The task is to identify, among 13 crystals that contain tin, a crystal whose effective electron mass equals 0.399 mₑ within 0.020 mₑ. Calculations are performed with r2SCAN in GPAW for one candidate at a time. The geometries entering the calculations had been obtained earlier by relaxation with PBE.

The table below gives, for each candidate, the minimum direct gap obtained in earlier calculations.

| candidate | structure | minimum direct gap (eV) |
|---|---|---|
| Ba3Ti2SnO9 | P4/mmm | 2.3 |
| Si2Ge3SnN8 | Pm | 2.5 |
| Sr2ZrSnO6 | I4/m | 4.5 |
| SnTeO4 | Cmmm | 2.0 |
| SnPbTeSe | R3m | 0.4 |
| Ge6SnTe6Se | Cm | 0.5 |
| Sr2HfSnO6 | I4/m | 4.6 |
| CaSnF6 | R-3 | 6.3 |
| SrSnO3 | cubic perovskite | 2.6 |
| Cd2GeSnO6 | R3 | 1.2 |
| Si3SnO8 | C2 | 4.1 |
| Sr2TiSnO6 | I4/m | 3.3 |
| TiSnPb2O6 | Fm-3m | 3.0 |

For crystals that contain tin, earlier results indicate that a larger minimum direct gap mostly comes with a larger effective electron mass, so the next candidate is picked accordingly.

The first candidate is Ba3Ti2SnO9, for which the effective electron mass comes out as 0.709 mₑ. Because the last result is too high, we move to SnPbTeSe, whose minimum direct gap of 0.4 eV is smaller. The calculation yields 0.132 mₑ. By a straight line through the last two results, the target lies near a minimum direct gap of 1.3 eV. Cd2GeSnO6 comes closest among the rest (1.2 eV) and gives 0.172 mₑ. To raise the value toward the target, a crystal with a larger minimum direct gap is chosen next: SnTeO4, at 2.0 eV, which gives 0.415 mₑ. The crystal therefore matches the target within the tolerance and is the one the search was looking for.